### Which share of Ge replaced by Si gives Ge4Sn (C2/m) the lattice parameter a we want

Using r2SCAN in the unnamed code, we look for the share of Ge replaced by Si at which Ge4Sn (C2/m) reaches a lattice parameter a of 13.48 Å, allowing 0.02 Å either way. Only a fixed set of settings is available for runs, namely 0, 12.5, 50, 87.5 and 100 %.

Starting at 0 %, we get 13.74 Å.

The first run already used the setting at one end of the range, and the result came out too high. That leaves only the settings on one side, so the next run uses 50 %, which gives 13.48 Å. That lands within the tolerance, so we are done after two runs.